The aim here is to find the pressure at which the lattice parameter a of MgO (rock salt) comes to 4.1856 Å, within 0.0020 Å. Each step is a PBEsol calculation run in VASP. Since calculations could be done at 0, 1.5, 3 and 4.5 GPa only, the question must be answered among these values.

At 0 GPa, the starting point, the result is 4.2098 Å. Because pressure usually shortens the lattice parameters and the current value is too high, the search moves to 1.5 GPa. The result there is 4.1969 Å. From a straight line through the two latest points, the target should lie at roughly 2.8 GPa. A run at 3 GPa, the nearest setting to this, yields 4.1846 Å. We stop here, since 4.1846 Å at 3 GPa lies within the tolerance. This took three runs.